Which of 14 crystals that contain oxygen has a minimum direct gap of 1.02 eV, within 0.20 eV? The minimum direct gap is calculated with r2SCAN in the unnamed plane-wave code, one candidate at a time. Formation energy for each candidate, from earlier calculations:

| candidate | structure | formation energy (eV/atom) |
|---|---|---|
| La2ScInO6 | R-3 | -3.29 |
| Ag2O3 | Fdd2 | -0.05 |
| KTaO2 | P6_3/mmc | -2.29 |
| BaMg2Hg3O6 | C2/m | -1.66 |
| SiO2 | rutile | -2.88 |
| Ti3SnPb2O9 | P-3m1 | -2.46 |
| ZrHf3O8 | P-43m | -3.73 |
| KTi2AlO6 | P4/mmm | -2.51 |
| Zn2CdO3 | P3m1 | -1.44 |
| ZrHf2SnO8 | R3m | -3.18 |
| Li2BiSbO6 | P4/m | -1.39 |
| ScAl2GaO6 | P-3m1 | -3.09 |
| BaHfSn2O7 | Imma | -2.51 |
| Li2AlGaO4 | C2/m | -2.57 |

Past results for crystals that contain oxygen: where the formation energy is higher, the minimum direct gap is mostly smaller. Choosing candidates on that basis.

For KTaO2, taken first, the calculated minimum direct gap is 1.53 eV.

That is above the target. Moved to a higher formation energy with BaMg2Hg3O6, at -1.66 eV/atom. Result: 2.49 eV.

This went the wrong way. BaMg2Hg3O6 does not follow the rule, so there is more to it than the formation energy. Search continues. Result above target. Next candidate Li2BiSbO6, whose formation energy of -1.39 eV/atom is higher. It gives 1.21 eV.

Match found: this is the crystal that was looked for. Search closed.